Finding the right minimum direct gap among crystals of four elements

Here we search 10 crystals of four elements for a minimum direct gap of 1.65 eV. The tolerance is 0.08 eV. We calculate one candidate after the other with RPBE+D3 in GPAW 26.7.0. Before these calculations, the structures had been relaxed with PBE. Here is the mean atomic mass of each candidate. These values are already known.

| candidate | structure | mean atomic mass (u) |
|---|---|---|
| CaBHO3 | P2_1/c | 16.65 |
| RbAgBi2O4 | C2 | 84.41 |
| Al2GaAs2P | Imm2 | 50.75 |
| AlGa2InO6 | R3 | 37.72 |
| RbKBi2O4 | C2 | 75.82 |
| Al2InAs2P | Imm2 | 58.27 |
| CaZnCdTe3 | P3m1 | 100.11 |
| Mg2CdAsP | P3m1 | 53.38 |
| RbLiBi2O4 | C2 | 71.80 |
| Ba2ZnBiAs | Ima2 | 124.79 |

Earlier results for crystals of four elements link the two properties the opposite way: a higher mean atomic mass mostly comes with a smaller minimum direct gap. This holds for crystals of four elements, and we use it to guide the choice.

First candidate: Mg2CdAsP. Its minimum direct gap is 0.69 eV.

We are below the target. So we look for a lower mean atomic mass. CaBHO3, at 16.65 u, gives 5.24 eV.

A linear estimate through the last two points gives a mean atomic mass of about 45.63 u. Among the remaining crystals, Al2GaAs2P is nearest (50.75 u). We get 1.66 eV.

The calculation for Al2GaAs2P gives 1.66 eV, which meets the target. The search took three runs.